The density of CsTlCl3 (Fm-3m) depends on the biaxial strain in the (001) plane. We seek the setting that gives 4.166 g/cm³, within 0.010 g/cm³, using calculations with SevenNet-l3i5 in SevenNet. Calculations are available only at the following settings: -3, -2, -1 and 0 %.

We begin at 0 %, which yields 4.031 g/cm³.

As the value found so far is too low and stretching a crystal usually lowers its density, the search continues with −2 %. The result at this setting is 4.159 g/cm³. This agrees with the target within the tolerance, and the search concludes.